Which of 8 crystals of space group I2_12_12_1 that contain sulfur has a formation energy of -0.6637 eV/atom, within 0.0200 eV/atom? We calculate the formation energy with PET-OMat-S+D3(BJ) in UPET 0.3.1, one candidate at a time.

The next table collects the volume per atom for each candidate, as found in earlier calculations.

```
candidate  volume per atom (Å³)
InAgTeS                    28.4
ZnCdSeS                    23.8
MgZnSeS                    22.5
InAgSeS                    25.9
GaAgTeS                    25.3
GaAgSeS                    22.8
AlAgSeS                    22.4
ScAgTeS                    27.6
```

For crystals of space group I2_12_12_1 that contain sulfur, earlier results link a larger volume per atom to a higher formation energy in most cases. We let this steer the search. For GaAgTeS, our first candidate, the formation energy is -0.3602 eV/atom. We need a lower value, so we choose MgZnSeS, with a smaller volume per atom of 22.5 Å³. Its result is -1.0464 eV/atom. A linear estimate from the last two results points to a volume per atom of about 24.1 Å³. We take ZnCdSeS, at 23.8 Å³ the closest remaining candidate, and obtain -0.6736 eV/atom. The search ends at ZnCdSeS: it gives -0.6736 eV/atom, close enough to -0.6637 eV/atom.